Our goal here: a strain normal to the plane of 0.71 % for Sn (diamond), within 0.10 %, by choosing the right biaxial strain in the (001) plane. All runs are done with GFN1-xTB in tblite 0.8.0. The available settings are -1, -0.5, +0.5 and +1 %. Nothing in between can be computed.

The first setting is +1 %, which gives -1.35 %. We know that a crystal that is stretched in a plane usually gets thinner across it. With the current value too low, that points towards +0.5 %, and the run there gives -0.69 %.

A straight line through the last two runs reaches the target at about -0.56 %. The nearest setting available is -0.5 %, which gives 0.67 %. That falls within the tolerance, so the search is finished.